Using LDA in the unnamed code, candidates from 12 crystals that contain indium are calculated one after another until one has a formation energy of -1.570 eV/atom, within 0.060 eV/atom. For each candidate, the volume per atom from earlier calculations is as follows.

| candidate | structure | volume per atom (Å³) |
|---|---|---|
| Al3InP2N2 | R3m | 15.691 |
| In8SeS5 | P2/m | 24.262 |
| GaInSeS | R3m | 24.039 |
| In2CdGeO6 | P-6m2 | 12.584 |
| GaInTeSe2 | R3m | 23.888 |
| ScInN2 | P3m1 | 14.111 |
| Na3InO2 | Pmmm | 16.129 |
| In4Sb3P | P-43m | 31.181 |
| Y2ScInN4 | R-3m | 12.736 |
| GaInSbAs | R3m | 27.698 |
| HfIn2CdO6 | P-6m2 | 13.268 |
| In4S3 | Pnnm | 23.849 |

Earlier results for crystals that contain indium show that those with a larger volume per atom mostly have a higher formation energy. This guides the choice here.

GaInSbAs is run first and yields -0.088 eV/atom.

The result exceeds the target, so the search moves to a smaller volume per atom: In2CdGeO6 (12.584 Å³) yields -1.575 eV/atom.

With this result the search is complete: this crystal meets -1.570 eV/atom.